Germanium-doped crystals that contain silicon: screening by maximum gap near the Fermi level

Search among 14 germanium-doped crystals that contain silicon for one with a maximum gap near the Fermi level of 0.6 eV, with a tolerance of 0.1 eV. The maximum gap near the Fermi level of each candidate is calculated in turn, with PBE in VASP 6.6.1. The table below collects the change in volume per atom of each candidate, known from previous calculations.

```
candidate   crystal structure                                                                defect  change in volume (%)
Si2N2O                 Cmc2_1                                            Ge-doped, cell of 30 atoms                   1.3
LaTaSi2O8               I-4m2                                            Ge-doped, cell of 36 atoms                   1.2
ZrHfSi2O8                 I-4                                            Ge-doped, cell of 24 atoms                   1.7
CaSiSnO5                 C2/c                                            Ge-doped, cell of 32 atoms                  -3.0
BaAlSiH                  P3m1  Ge-doped, +0.5% biaxial strain in the (0001) plane, cell of 36 atoms                   0.1
Cr2SiO4                  Fddd                                            Ge-doped, cell of 28 atoms                   1.9
Si5SnC6                  P31m                                            Ge-doped, cell of 36 atoms                   0.8
SiPbC2                  P-4m2                                            Ge-doped, cell of 32 atoms                   1.0
Si3SnO8                  Immm                                            Ge-doped, cell of 48 atoms                   1.2
Al2Ga2SiO8               C2/m                                            Ge-doped, cell of 26 atoms                   1.5
VCoSi            half-Heusler                                            Ge-doped, cell of 24 atoms                   0.7
Si3N4                   Fd-3m                                            Ge-doped, cell of 28 atoms                   1.6
RuSi                    P2_13                                            Ge-doped, cell of 32 atoms                   0.7
MgSiO3                   Imm2                                            Ge-doped, cell of 30 atoms                   2.3
```

Earlier results for germanium-doped crystals that contain silicon show that those with a larger change in volume per atom mostly have a larger maximum gap near the Fermi level. This guides the choice among the candidates.

Starting with Ge-doped Si3SnO8, the result is 2.9 eV. Above target, so the next pick is Ge-doped VCoSi, whose change in volume per atom, 0.7 %, is smaller. Result: 0.6 eV. Close enough to 0.6 eV. This crystal is the one, found after two runs.